At which biaxial strain in the (0001) plane does the maximum zone-centre phonon frequency without LO shift of MgS (P3m1) reach 418.26 cm⁻¹, within 0.80 cm⁻¹? We answer this with calculations using r2SCAN in the unnamed code. Only the settings -1, 0, +1 and +2 % can be used for the runs, so we have to pick from this list.

Our first run is at 0 %. It gives 424.35 cm⁻¹. We are above the target, and one run is not enough to know the direction. So the next run is at +2 %, and it gives 413.89 cm⁻¹.

A linear estimate based on the last two runs points to about +1.2 %. At +1 %, the nearest available setting, the result is 418.80 cm⁻¹. This falls within the tolerance, so the search is finished.